**Choosing the strain along [001] under uniaxial stress that gives Pb2SeS (P4/nmm) a wanted volume per atom**

This search concerns Pb2SeS (P4/nmm) and its volume per atom. The target is 27.868 Å³, with a tolerance of 0.040 Å³. The setting to vary is the strain along [001] under uniaxial stress, and the runs use r2SCAN in VASP. The available settings are limited to -2.4, -1.6, -0.8 and 0 %.

The first setting tried is 0 %. The calculation gives 28.114 Å³.

The current value is too high. From physics, stretching a crystal usually gives it more volume. The search therefore moves to -0.8 %. This run gives 27.937 Å³.

The change was in the right direction. It was too small. A run further on, at -2.4 %, gives 27.572 Å³.

One result is above the target and one below, at -2.4 % and -0.8 %. The next run uses -1.6 %, a setting between them. The result is 27.755 Å³.

Between -1.6 % and -0.8 % the result passes the target of 27.868 Å³. Neither of these neighbouring settings lands within the tolerance. There is no further setting between them. The closest is -0.8 %, giving 27.937 Å³. Linear interpolation places the target at about -1.10 %.